We search among 13 films with (100) faces that contain sulfur for one with an electron affinity of 3.77 eV within 0.10 eV, computing one candidate after the other with r2SCAN in GPAW. We start from the band gap of the candidates, which earlier calculations provide and the following table shows.

| candidate | crystal structure | film | band gap (eV) |
|---|---|---|---|
| Mg2SeS(100) | Pmmn | 9.4 Å | 1.721 |
| CsCSN(100) | Pnma | 4.0 Å | 4.954 |
| Ga2SeS(100) | Pmn2_1 | 9.3 Å | 1.429 |
| CdHg4S5(100) | Imm2 | 8.3 Å | 1.200 |
| NaHS(100) | P2_1/m | 11.3 Å | 3.608 |
| BaTeS2(100) | P-42_1m | 10.8 Å | 1.301 |
| TlS(100) | I4/mcm | 11.5 Å | 1.319 |
| Pb2SeS(100) | P4/nmm | 8.6 Å | 1.405 |
| Li2GePbS4(100) | I-42m | 16.2 Å | 2.232 |
| SrAgSF(100) | P4/nmm | 8.1 Å | 1.246 |
| CdPb2S3(100) | Immm | 4.0 Å | 2.218 |
| Pb4Te3S(100) | C2/m | 7.3 Å | 0.338 |
| Zn3TeSeS(100) | Imm2 | 8.1 Å | 2.017 |

Earlier results on films with (100) faces that contain sulfur guide the search. In that group, crystals whose band gap is larger mostly have a smaller electron affinity.

The first candidate is Mg2SeS(100), and its electron affinity comes out as 3.39 eV. Too low, so we turn to a smaller band gap and pick TlS(100) (1.319 eV). The result is 4.58 eV. A straight line through the last two results places the target at a band gap of about 1.593 eV. Among the remaining candidates, Ga2SeS(100) comes nearest, with 1.429 eV, and gives 4.06 eV. The results so far and the search rule put the band gap of the wanted crystal between 1.429 eV and 1.721 eV. No untried candidate falls in that range, so the search ends without a match. The closest result belongs to Ga2SeS(100), with 4.06 eV.